The aim here is to find which of 11 crystals that contain silicon has a shear modulus of 30.8 GPa within 4.0 GPa, calculating the shear modulus with MACE-MPA-0 in MACE 0.3.16 for one candidate at a time. Known from earlier work, the volume per atom of each candidate appears in the table below.

| candidate | volume per atom (Å³) |
|---|---|
| W2Si3Ge (Cm) | 13.92 |
| HfSiGeN4 (Pm) | 13.25 |
| Fe2Co4SiPb (R-3m) | 12.71 |
| YRe2SiB (Cmcm) | 16.25 |
| HfSi2GeO8 (Pmmm) | 9.65 |
| NbSi4C5 (Imm2) | 11.23 |
| Sr3LaSi8 (C222) | 22.34 |
| Ni3PdSiGe3 (Pm) | 13.98 |
| CoRu2Si6 (Immm) | 14.17 |
| Ti2V2SiGe (P4mm) | 14.69 |
| CdSiTeC (P3m1) | 22.34 |

The choice of candidates was guided by a trend seen earlier for crystals that contain silicon: where the volume per atom is larger, the shear modulus is mostly lower.

For Ti2V2SiGe, the first candidate, the calculated shear modulus is 69.8 GPa. Being too high, the result leads to YRe2SiB, a candidate with a larger volume per atom of 16.25 Å³. Its calculation gives 60.3 GPa. Since the result lies above the target, the next candidate has a larger volume per atom. It is Sr3LaSi8, at 22.34 Å³, and it gives 32.9 GPa. This crystal meets the target within the tolerance and ends the search.